Calculations with r2SCAN+D3(BJ)-ATM in the unnamed code are used to find the thickness of a film with (11-20) faces at which KBrO3 (R3m) has a band gap of 4.668 eV, to within 0.020 eV. At settings other than 8.9, 11.8, 14.8 and 17.8 Å, no runs could be done.

Starting at 14.8 Å gives a value of 4.381 eV.

Too low so far, and with only one run the direction is not known. A second run at 8.9 Å gives 4.675 eV. This meets the target within the tolerance, which ended the search.